A search of crystals that contain nitrogen for a given band gap

Task: find which of 8 crystals that contain nitrogen has a band gap of 2.3 eV, within 0.2 eV. Band gap is calculated one candidate at a time with WC in ABINIT 10.8.3. Crystal structures were relaxed beforehand with LDA.

Candidates and their mean atomic mass, known beforehand:

| candidate | structure | mean atomic mass (u) |
|---|---|---|
| AlN | zinc blende | 20.49 |
| ZnGeN2 | R3m | 41.51 |
| AlN | wurtzite | 20.49 |
| YAlGa2N4 | Pm | 38.92 |
| AlN | NiAs type | 20.49 |
| Mg2SiSnN4 | I-4 | 31.43 |
| AlN | Pa-3 | 20.49 |
| TaNbN2 | P3m1 | 75.47 |

Among crystals that contain nitrogen, a higher mean atomic mass has mostly gone with a smaller band gap in earlier results. The search uses this to choose candidates. Candidate one, AlN (zinc blende), yields 3.2 eV. The result is above target. Next is Mg2SiSnN4, with a higher mean atomic mass of 31.43 u, giving 2.3 eV. Search complete: Mg2SiSnN4, with 2.3 eV, after two runs.